## Selection by volume per atom from crystals that contain gallium

The task in this entry is to find, among 9 crystals that contain gallium, one whose volume per atom is 23.26 Å³ within 0.30 Å³. Each candidate is calculated separately with PET-OMat-S in UPET 0.3.1.

For every candidate I already have the mean atomic mass, as the following table shows.

```
candidate       structure  mean atomic mass (u)
Mg14GaW              Amm2                 37.11
Ga2Au2Te3Se          Fmm2                124.39
Ti3Ga2Ni3B           Amm2                 52.22
AlGa5As5P              Pm                 65.10
Al3Ga4BAs4N4         P3m1                 45.40
AlGa2InAsP3          Ima2                 56.14
SrAl2Ga2             C2/m                 56.21
GaGe          zinc blende                 71.18
AlGa7Au4             Amm2                108.58
```

In earlier results for crystals that contain gallium, crystals with a higher mean atomic mass mostly had a larger volume per atom. I rely on this when picking the next candidate.

1. I start with GaGe and obtain 24.64 Å³.
2. Since the result lies above the target, I choose a candidate with a lower mean atomic mass. It is SrAl2Ga2 (56.21 u), and the result is 22.08 Å³.
3. From the last two results, a straight line points to a mean atomic mass of about 63.11 u. I take AlGa5As5P, whose mean atomic mass of 65.10 u is the closest remaining, and get 23.25 Å³.

This is the crystal I was looking for.